**Search over biaxial strain in the (001) plane for a set mean nearest-neighbour distance of TaMo3Te3S5 (Pm)**

The question is which biaxial strain in the (001) plane brings the mean nearest-neighbour distance of TaMo3Te3S5 (Pm) to 2.4881 Å, within 0.0009 Å. Calculations with PBE+D3(BJ) in VASP answer it. Runs are possible only at -3.6, -2.4, -1.2 and 0 %.

The search starts at 0 %. The result is 2.4948 Å.

The value so far is too high. It is known that stretching a crystal usually moves its atoms apart. This points to -1.2 %. The run there gave 2.4882 Å.

This is within the tolerance. The search ends.